We look for the pressure at which the volume per atom of TaNbO5 (Pm) reaches 13.67 Å³ within 0.09 Å³, and answer this with PET-MAD-S 1.6+D3(BJ) calculations in UPET 0.3.1. Calculations are possible at 0, 4, 8 and 12 GPa and at no intermediate or further settings.

The first run, at 8 GPa, gives 12.37 Å³. The current result is too low. It is known that pressure lowers the volume per atom. The search accordingly steps to 4 GPa, where the value becomes 13.44 Å³.

This moves toward the target without reaching it, so the next run lies further on, at 0 GPa. It gives 13.73 Å³. This meets the target: at 0 GPa, the result is 13.73 Å³, after three runs in total.

The following table summarises all of these runs in the sequence in which they are carried out.

```
pressure (GPa)  volume per atom (Å³)
8                              12.37
4                              13.44
0                              13.73
```